For Zr3Si3N8 (R3), the biaxial strain in the (0001) plane is sought at which the effective electron mass amounts to 1.130 mₑ, with a tolerance of 0.020 mₑ. Calculations with LDA in CP2K serve to find it. The geometries had been obtained in advance by relaxation with PBEsol. The settings open to calculation are restricted to -4.5, -3, -1.5 and 0 %.

The starting point is 0 %, for which 1.064 mₑ is found. A value that is too low was obtained in the first run, which used the end point of the range of settings. The remaining settings all lie on one side of it, and -1.5 % is taken next. It gives 1.142 mₑ. With this result the target of 1.130 mₑ is reached within the tolerance, and the search is ended. By interpolation between the calculated points, exactly 1.130 mₑ would be obtained at about -1.27 %.